## Identifying, among crystals of three elements, a crystal with a specified basal-plane phonon-limited resistivity at 300 K

To find a crystal with a basal-plane phonon-limited resistivity at 300 K of 51 μΩ cm, within 2 μΩ cm, among 11 crystals of three elements, the candidates are calculated successively with r2SCAN in the unnamed plane-wave code.

The table below lists the Drude plasma energy of each candidate, taken from earlier calculations.

```
candidate  structure  Drude plasma energy (eV)
PtTeSe          P3m1                      2.47
In4NiCu       P4/mmm                      7.53
BaRh2As2      I4/mmm                      4.10
Al3CuRu2      P4/mmm                      5.25
NbWMo2        P4/mmm                      7.56
VWN              R3m                      3.95
ScTiN2          R-3m                      5.71
HfMoSi4       P4/mmm                      4.97
SrIrGe3         I4mm                      4.08
LaCo2Ge2      I4/mmm                      3.83
TaNb2Mo3      P4/mmm                      7.81
```

The choice is guided by a trend in earlier results for crystals of three elements: those with a higher Drude plasma energy mostly show a lower basal-plane phonon-limited resistivity at 300 K.

For SrIrGe3, the first candidate, the calculation yields 33 μΩ cm.

The result lies below the target. A candidate with a lower Drude plasma energy is therefore selected, namely PtTeSe, at 2.47 eV, and its calculation yields 50 μΩ cm.

With this value, the crystal meets the target of 51 μΩ cm and the search is complete after two runs.